Problem: at which strain along [010] under uniaxial stress does the effective hole mass of ThTi2O6 (C2/c) reach 2.330 mₑ, to within 0.007 mₑ? This is answered by calculations with PBEsol in VASP. The runs are restricted to -1, -0.5, 0 and +0.5 %, and no other settings are available.

A first calculation at 0 % yields 2.282 mₑ. The result is too low. To find the direction a second run is needed: at +0.5 % it gives 2.254 mₑ. A linear estimate from the last two runs puts the target near -0.86 %. We take the closest setting, -1 %, and obtain 2.349 mₑ. A straight line through the last two runs reaches the target at about -0.70 %. The nearest available setting is -0.5 %, which gives 2.316 mₑ. So no available setting reaches 2.330 mₑ within the tolerance: -1 % and -0.5 % are neighbours whose results lie on either side of it. We settle on -0.5 %, the closer of the two, with 2.316 mₑ. By linear interpolation the target corresponds to about -0.71 %.

The runs described above are collected in the following table, in the order they were performed.

```
strain (%)	hole mass (mₑ)
0	2.282
0.5	2.254
-1	2.349
-0.5	2.316
```